At which strain along [010] under uniaxial stress does the minimum direct gap of Ge2N2O (Imm2) come to 2.73 eV within 0.02 eV? This was determined from a series of PBE calculations performed with VASP. Runs are available at -3, -1.5, 0, +1.5 and +3 % and at no other settings.

We began at 0 %, which yields 2.85 eV. This is too high, and since a single run does not indicate which direction to take, a second run was performed at +1.5 %. It gives 2.73 eV. This meets the target within the tolerance, and the search is therefore complete.